Selecting from crystals of space group I-4m2 by longitudinal speed of sound

Which of 11 crystals of space group I-4m2 has a longitudinal speed of sound of 3.9 km/s? A deviation of up to 0.1 km/s is accepted. The longitudinal speed of sound is computed with PET-OMAD-S in UPET, for one crystal after another. The table below gives the known mean atomic mass of each candidate.

| candidate | mean atomic mass (u) |
|---|---|
| Mg2Zn2CdS5 | 45 |
| BaMgAgGe2 | 83 |
| Ga2BP3 | 41 |
| Si7Sn3 | 55 |
| AlIn2As2P | 73 |
| AlIn2Sb2P | 89 |
| In3AsN2 | 75 |
| MgCd2Te3 | 105 |
| AlIn2Bi2P | 118 |
| Hg5SeS4 | 121 |
| SrZnPdSi2 | 63 |

For crystals of space group I-4m2, earlier results show a trend. Where the mean atomic mass is higher, the longitudinal speed of sound is mostly lower. The choice of candidates follows this trend. The search begins with SrZnPdSi2, which gives a longitudinal speed of sound of 5.2 km/s. The value exceeds the target. A crystal with a higher mean atomic mass is chosen next: AlIn2Sb2P, at 89 u. It gives 4.1 km/s. Since the value is too high, the next crystal needs a higher mean atomic mass. MgCd2Te3 has a mean atomic mass of 105 u. Its calculated value is 3.2 km/s. The search ends without a match. The results so far and the search rule place the wanted mean atomic mass between 89 u and 105 u. None of the untried candidates has a value in that range. The closest result was for AlIn2Sb2P, with 4.1 km/s.